This section describes a search: at which biaxial strain in the (001) plane does the strain normal to the plane of Cu3Ag3Sn2 (Pm) come to 2.2 %, within 0.4 %? The calculations were done with MACE-MPA-0, using MACE 0.3.16. For this question the available settings are -3, -1.5, +1.5 and +3 %. Intermediate values cannot be run.

The search begins at +3 %, with a result of -2.6 %.
The result so far is too low, and a crystal that is stretched in a plane usually gets thinner across it. On that basis the search continues with -1.5 %, which returns 1.9 %.
This is within the tolerance, so the search ends here.